### The share of Si replaced by Ge at which ZrPtSi2 (Pmma) reaches a given formation energy

The task here is to find the share of Si replaced by Ge at which the formation energy of ZrPtSi2 (Pmma) comes to -0.71 eV/atom, within 0.01 eV/atom. We answer it by calculation with LDA in GPAW 26.7.0. For this question the available settings are 0, 25, 50, 75 and 100 %, and the answer must be drawn from among them.

A first calculation at 75 % yields -0.67 eV/atom. Since the value is too high and a single run gives no direction, a further run follows at 100 %. It gives -0.65 eV/atom. By a linear estimate from the two latest runs the target lies at about 25 %, so the next run is made at 25 %, the nearest setting available. It gives -0.71 eV/atom. This is close enough to the target, and no further run is needed.